The question was which of 12 crystals of two elements comes to a density of 3.220 g/cm³, within 0.400 g/cm³. I calculated the density one candidate at a time with rSCAN in VASP 6.6.1.

I started from the known mean atomic mass of each candidate, listed in the table below.

```json
[
  {"candidate": "InP", "structure": "wurtzite", "mean atomic mass (u)": 72.90},
  {"candidate": "RuSi", "structure": "CsCl type", "mean atomic mass (u)": 64.58},
  {"candidate": "CsO", "structure": "Immm", "mean atomic mass (u)": 74.45},
  {"candidate": "WGe", "structure": "WC type", "mean atomic mass (u)": 128.24},
  {"candidate": "Sn3N4", "structure": "Fd-3m", "mean atomic mass (u)": 58.88},
  {"candidate": "Ag3Sb", "structure": "P6_3/mmc", "mean atomic mass (u)": 111.34},
  {"candidate": "BAs", "structure": "wurtzite", "mean atomic mass (u)": 42.87},
  {"candidate": "MoN", "structure": "WC type", "mean atomic mass (u)": 54.98},
  {"candidate": "Ni3Pt", "structure": "Cu3Au type", "mean atomic mass (u)": 92.79},
  {"candidate": "Cu3Sn", "structure": "Pmmn", "mean atomic mass (u)": 77.34},
  {"candidate": "MgSe", "structure": "zinc blende", "mean atomic mass (u)": 51.64},
  {"candidate": "TiS2", "structure": "Fd-3m", "mean atomic mass (u)": 37.33}
]
```

For crystals of two elements, earlier results show the mean atomic mass and density mostly rise together: where the mean atomic mass is higher, the density is mostly higher as well. That guided the choice.

To begin with I took Cu3Sn, which gave 9.145 g/cm³. Being too high, the result pointed to a crystal with a lower mean atomic mass. That was TiS2, at 37.33 u, with a result of 3.171 g/cm³. This time the result was 3.171 g/cm³ for TiS2, close enough to 3.220 g/cm³, and two runs had been enough.